Calculations with SevenNet-0+D3(BJ), performed in SevenNet for one candidate at a time, are used to find which of 14 crystals of four elements has a Young's modulus of 247 GPa to within 9 GPa. Earlier calculations provide the mean nearest-neighbour distance for every candidate, as given in the following table.

| candidate | mean nearest-neighbour distance (Å) |
|---|---|
| SiSnPb2O8 (Cmm2) | 1.9393 |
| Zn2GeSnO6 (R3) | 1.9644 |
| Mg2SiGeO6 (R3) | 1.8571 |
| CaMgCd2Cl8 (P2_1/m) | 2.6100 |
| MgCdGe2As4 (I-4) | 2.4923 |
| Al4GaInN6 (Pm) | 1.9142 |
| LuGa2InO6 (P-3m1) | 2.0005 |
| LaYAl2O6 (P-3m1) | 1.9515 |
| Ga3In5Se5S3 (Pm) | 2.5018 |
| YScAlN3 (P3m1) | 2.2103 |
| GaIn3Se2S2 (Pm) | 2.4989 |
| Ba2ScNbO6 (Fm-3m) | 2.2121 |
| Li8Ge2SO7 (Pm) | 1.8711 |
| ScAlCu2O4 (C2/m) | 1.8800 |

The choice of candidates is guided by earlier results for crystals of four elements, in which a larger mean nearest-neighbour distance mostly accompanies a lower Young's modulus.

MgCdGe2As4 is calculated first. Its Young's modulus is 37 GPa. As the result falls short of the target, the next candidate should have a smaller mean nearest-neighbour distance. Li8Ge2SO7, at 1.8711 Å, is chosen and yields 94 GPa. The value is below the target. A smaller mean nearest-neighbour distance is therefore sought, and Mg2SiGeO6 (1.8571 Å) is calculated next, giving 253 GPa. The search among the crystals is therefore complete, with this crystal meeting the target of 247 GPa.